Search over biaxial strain in the (001) plane for a given band gap in La4Y2O9 (C2/m)

For La4Y2O9 (C2/m), the biaxial strain in the (001) plane that gives a band gap of 4.322 eV, within 0.005 eV, is sought here with r2SCAN in VASP. Structures used here come from an earlier relaxation with PBE. The accessible settings are limited to -0.8, 0, +0.8 and +1.6 %, and no intermediate values can be run.

A first run at 0 % yields 4.289 eV. Since the value is too low and a single run gives no direction, a second run follows at +0.8 %, giving 4.319 eV. This meets the target of 4.322 eV within the tolerance, and no further runs are needed after two runs.